Among 12 crystals of space group Pmc2_1 that contain fluorine, one is sought whose formation energy equals -2.90 eV/atom within 0.02 eV/atom. The candidates are calculated one after the other with PBE+U in VASP.

The table below lists the mean atomic mass of each candidate, which is already known.

\begin{tabular}{lr}
\hline
candidate & mean atomic mass (u) \\
\hline
CsRbMn2F10 & 37.0 \\
VTl5F9 & 82.9 \\
Li2VTl3F9 & 56.6 \\
CsMnF5 & 40.4 \\
Rb2MnCrF10 & 33.4 \\
NaCrF5 & 24.3 \\
RbMnF5 & 33.6 \\
Na2MnTl3F9 & 59.0 \\
RbKV2F10 & 29.7 \\
RbKCr2F10 & 29.9 \\
MnTl5F9 & 83.2 \\
CsCrF5 & 40.0 \\
\hline
\end{tabular}

Among crystals of space group Pmc2_1 that contain fluorine, a higher mean atomic mass has in earlier results mostly gone with a higher formation energy, and the search is guided accordingly.

The first crystal calculated is CsMnF5, with a result of -2.79 eV/atom. The value is too high. Taking RbKCr2F10 next, whose mean atomic mass is 29.9 u and thus lower, gives -2.88 eV/atom. This crystal therefore satisfies the condition, and the search ends after two runs.